Here the aim is to adjust the strain along [001] under uniaxial stress until the minimum direct gap of B4AsP3 (I-42m) comes within 0.02 eV of 0.96 eV. Each run is a calculation with AM05 in ABINIT 10.8.3. These calculations start from crystal structures that had been relaxed with PBEsol. In the present case, a calculation can be run at -3, -2, -1 and 0 % only.

A first calculation is made at 0 %. The result is 1.27 eV. Since the first run sat at the edge of the available settings and its value was too high, the remaining settings all lie on one side. Of these, -1 % is tried next and gives 1.14 eV.

A straight line through the last two results reaches the target at about -2.4 %. The nearest available setting is -2 %, which gives 0.97 eV. With this result the target is met within the tolerance. In total the search required three runs.